**Tuning the mean nearest-neighbour distance of In3Se2S (single layer) through the biaxial strain in its plane**

For In3Se2S (single layer), the biaxial strain in its plane is to be found at which the mean nearest-neighbour distance comes to 2.595 Å, with a tolerance of 0.001 Å. The runs are done with PBEsol in Quantum ESPRESSO 7.5. The runs are restricted to 0, +0.5, +1 and +1.5 %.

At 0 %, a value of 2.590 Å is found in the first run. Because stretching a crystal usually moves its atoms apart, a value that is too low indicates on which side the next setting should lie. The setting +1 % was taken and yielded 2.599 Å. Linear estimation from the last two runs points to about +0.56 %, so +0.5 % is used as the nearest setting. This yields 2.595 Å. This result is accepted, as it falls within the tolerance of the target. The search required three runs.

For reference, all runs are collected below in the order in which they were made.

| strain (%) | mean nearest-neighbour distance (Å) |
|---|---|
| 0 | 2.590 |
| 1 | 2.599 |
| 0.5 | 2.595 |